Selecting from crystals that contain gallium by longitudinal speed of sound

Among 16 crystals that contain gallium, we seek one with a longitudinal speed of sound of 7.986 km/s ± 0.100 km/s, computing candidates in turn with r2SCAN using VASP.

Each candidate's mean atomic mass is available beforehand:

```
candidate,mean atomic mass (u)
Mg2AlGa3O8 (R-3m),29.48
Ga2AsP (Pmn2_1),61.34
Ga3SbP2 (P3m1),65.48
Y2ScGaN4 (P2/m),43.56
GaInCdSiAs4 (I-4),78.09
GaInAs2 (P3m1),83.60
Ga4As3P (Pmm2),66.83
GaInSb2 (P-4m2),107.02
GaBiSeO6 (P312),50.41
GaHgSbSe (R3m),117.76
Ga2SiSe (I-42d),61.63
GaInSb2 (R3m),107.02
Y3GaN4 (R-3m),49.06
Al3GaSb2As2 (Cmm2),68.00
GaFeCo2 (Heusler),60.86
Zr3Ga (Cu3Au type),85.85
```

Guided by earlier results, in which crystals that contain gallium with a higher mean atomic mass mostly show a lower longitudinal speed of sound, the search proceeds accordingly.

Ga4As3P is tried first, with a longitudinal speed of sound of 5.360 km/s. To raise the result, the next candidate has a lower mean atomic mass: Mg2AlGa3O8 at 29.48 u, yielding 8.044 km/s. The search stops here: this is the crystal sought.